Locating the share of In replaced by Al at which In4Sb3As (P-43m) reaches a target density

The target is a density of 5.390 g/cm³ for In4Sb3As (P-43m), with a tolerance of 0.070 g/cm³. We vary the share of In replaced by Al and calculate each setting with MACE-MPA-0 in MACE 0.3.16. For this question the available settings are 0, 25, 50, 75 and 100 %. Intermediate values cannot be run.

The search begins at 100 %, with a result of 4.048 g/cm³. Since the first run, at the very edge of the range, fell short of the target, the search could only move one way. The run at 75 % followed and returned 4.467 g/cm³.

Drawing a straight line through the last two results, we expect the target at about 20 %. The nearest setting we can use is 25 %, and it gives 5.143 g/cm³. A straight line through the last two runs reaches the target at about 7 %. The nearest available setting is 0 %, which gives 5.409 g/cm³. That is close enough to the target of 5.390 g/cm³, and the search stops after four runs.